The aim was to find which of 10 crystals that contain titanium has a transverse speed of sound of 3.225 km/s, within 0.060 km/s. Candidates were calculated one after another using SevenNet-l3i5 in SevenNet 0.13.0. The candidates and their known mean atomic mass are listed below.

```
candidate           mean atomic mass (u)
Hf3Ti5N8 (P-4m2)                      55
Ti3InN4 (Pm-3m)                       39
TiFeCu2Se4 (I-42m)                    68
LiTi2SbS6 (R3)                        42
Ti2SnPb3O9 (P-3m1)                    65
TiVSi4 (F222)                         35
Sr2HfTiO6 (Amm2)                      50
TiAl6W (P4/mmm)                       49
Sr2TiPbO6 (Fm-3m)                     53
LaTiAsO6 (P312)                       40
```

For crystals that contain titanium, earlier results indicate that the transverse speed of sound is mostly lower where the mean atomic mass is higher. The choice of candidates follows this trend.

LiTi2SbS6 was calculated first and gave a transverse speed of sound of 2.295 km/s. Since the value was below the target, we chose a crystal with a lower mean atomic mass. The choice was TiVSi4, at 35 u, which gave 3.905 km/s. Drawing a straight line through the last two results gives a mean atomic mass of about 38 u for the target. We chose Ti3InN4, at 39 u, and obtained 4.331 km/s. For Ti3InN4, the result went in the wrong direction. The mean atomic mass alone therefore does not settle the outcome. With the result above the target, we turned to LaTiAsO6, whose mean atomic mass of 40 u is higher. It yielded 3.223 km/s. It is therefore the crystal that was looked for. The search required four runs.